Search over strain along [100] under uniaxial stress for a chosen volume per atom of Si7Sn (Cm)

Question: at which strain along [100] under uniaxial stress does the volume per atom of Si7Sn (Cm) reach 23.23 Å³, within 0.03 Å³? Answered with GFN1-xTB calculations in tblite. Only the settings 0, +1.5, +3 and +4.5 % are open for runs.

Run 1 at 0 % yields 23.01 Å³. Current value: too low. It is known that stretching a crystal usually gives it more volume. This points to +1.5 % as the next setting, and it gives 23.15 Å³.

Drawing a straight line through the last two results gives about +2.4 %. +3 % is the nearest setting and yields 23.28 Å³. Result of the search: no suitable setting. The neighbouring settings +1.5 % and +3 % give results on either side of 23.23 Å³, both outside the tolerance. +3 % comes closest, with 23.28 Å³. On a straight line between the two results, 23.23 Å³ is reached at about +2.4 %.